Using r2SCAN+rVV10 in the unnamed plane-wave code, the elastic constant C44 is calculated for candidates from 8 crystals with the rock-salt structure in turn until one lies within 7 GPa of 178 GPa. The table lists the mean nearest-neighbour distance of each candidate, taken from earlier calculations.

```
candidate,mean nearest-neighbour distance (Å)
TiC,2.160
HfN,2.257
SnTe,3.165
ZrC,2.352
PbS,2.971
PbTe,3.245
TaC,2.227
ScN,2.245
```

The candidates are crystals with the rock-salt structure. For such crystals with the rock-salt structure, earlier results link a larger mean nearest-neighbour distance with a lower elastic constant C44 in most cases. The choice relies on this link.

The first calculation, for TaC, yields an elastic constant C44 of 191 GPa. Above target. Next is ZrC, chosen for its larger mean nearest-neighbour distance (2.352 Å), with the result 165 GPa. On a linear estimate, the target corresponds to a mean nearest-neighbour distance of about 2.289 Å. Among the candidates not yet tried, HfN is closest with 2.257 Å. Its result is 129 GPa. The value for HfN went the wrong way, which shows that mean nearest-neighbour distance does not fully determine the result. The search continues. To bring the value up, ScN is calculated next, with a smaller mean nearest-neighbour distance of 2.245 Å. It yields 181 GPa. The value falls inside the tolerance. This is the crystal the search was for.